I looked for a crystal with a net spin moment per atom of 1.05 μB, within 0.06 μB, among 14 films that contain cobalt, working through them one at a time with PBEsol in VASP. Each candidate's density of states near the Fermi level was already available from earlier calculations, and the table below lists them.

| candidate | crystal structure | film | DOS within 0.2 eV of the Fermi level (states/eV per atom) |
|---|---|---|---|
| CoNiPt(010) | Imm2 | 3.6 Å | 1.52 |
| Fe3Co2Ni(100) | Cmmm | 7.6 Å | 0.96 |
| FeCoB2(100) | Pmn2_1 | 7.5 Å | 0.60 |
| CoCuO4(100) | Cmmm | 12.1 Å | 0.75 |
| AlCo2Pt(100) | I4/mmm | 9.1 Å | 1.19 |
| Co4AgPd(110) | – | 7 Å, Ag at the surface | 0.92 |
| ZrCoNiSi2(100) | I-4m2 | 3.7 Å | 0.68 |
| HfCoSi(110) | half-Heusler | 4.0 Å | 0.87 |
| BeCo(110) | CsCl type | 7.3 Å | 1.02 |
| Co4Ni(001) | C2/m | 10.5 Å | 1.29 |
| Co4Rh3Ru2(001) | – | 12 Å, Ru at the surface | 1.46 |
| Co2CuAg(010) | Cm | 6.5 Å | 1.03 |
| FeCoRu(001) | – | 12 Å, Ru at the surface | 1.44 |
| CoNi(0001) | – | 8 Å, Ni at the surface | 1.11 |

Among films that contain cobalt, a higher density of states near the Fermi level has mostly gone with a larger net spin moment per atom in earlier results, which helped decide which candidate to try.

1. I started with Co4Rh3Ru2(001), whose net spin moment per atom came out at 0.83 μB.
2. This was too low, which called for a higher density of states near the Fermi level. I chose CoNiPt(010) at 1.52 states/eV per atom, and the result was 1.04 μB.

This time the result was 1.04 μB for CoNiPt(010), close enough to 1.05 μB, and two runs had been enough.